Aim: find the share of Zn replaced by Mg at which ZnCN2 (I-42d) has a lattice parameter a of 8.9949 Å, within 0.0030 Å, using HSE06 in VASP 6.6.1. We can run at 0, 25, 50, 75 and 100 % only.

First run at 25 %: 8.9738 Å. That is too low, and one run does not show which way to go, so a second run follows at 50 %: 8.9936 Å. That is close enough to the target of 8.9949 Å, and the search stops after two runs.